## A target shear modulus among crystals of space group P31m

The task: find one of 10 crystals of space group P31m whose shear modulus is 74.7 GPa, within 3.0 GPa. We calculate candidates one by one with PBE in VASP. The table below shows the mean nearest-neighbour distance for each candidate, taken from earlier calculations.

| candidate | mean nearest-neighbour distance (Å) |
|---|---|
| Al3Ga3Sb3AsP2 | 2.4846 |
| ScAl5N6 | 1.9135 |
| AlGa2In3N6 | 1.9862 |
| B6Sb3As2P | 2.0836 |
| Na2LiGa3Se3S3 | 2.6117 |
| Al2Ga3InP3N3 | 2.0986 |
| HfTi2Si3C6 | 1.9356 |
| B6AsP2N3 | 1.7106 |
| Al2In3BN6 | 1.8303 |
| Mg3Cd3Te2SeS3 | 2.5588 |

Earlier results for crystals of space group P31m show that those with a larger mean nearest-neighbour distance mostly have a lower shear modulus. We use this to guide the choice.

1. The search begins with Al2Ga3InP3N3, at a shear modulus of 54.5 GPa.
2. We need a higher value, so we move to a smaller mean nearest-neighbour distance. AlGa2In3N6 has 1.9862 Å and gives 71.3 GPa.
3. We draw a straight line through the last two points. It predicts the target near a mean nearest-neighbour distance of 1.9635 Å. The closest remaining candidate is HfTi2Si3C6 (1.9356 Å). Its result is 75.9 GPa.

This is the crystal we are looking for, so the search ends.